Effect of biaxial strain in its plane on the minimum direct gap of GaSe (single layer), with a target value in view

I search for the biaxial strain in its plane that brings the minimum direct gap of GaSe (single layer) to 3.266 eV ± 0.030 eV, calculating with HSE06@PBE in GPAW. The crystal structures were relaxed beforehand with PBEsol. The settings I can compute are limited to -0.8, 0, +0.8 and +1.6 %.

Run one, at +1.6 %: 2.651 eV.

My first run used the setting at one end of the range, and its result came out too low. That leaves only settings on one side, so I ran 0 % next, which gives 3.058 eV.

From a straight line through the last two points, the target lies at roughly −0.82 %. I use −0.8 % and get 3.269 eV.

This result lies within the tolerance of the target, and I stop after three runs.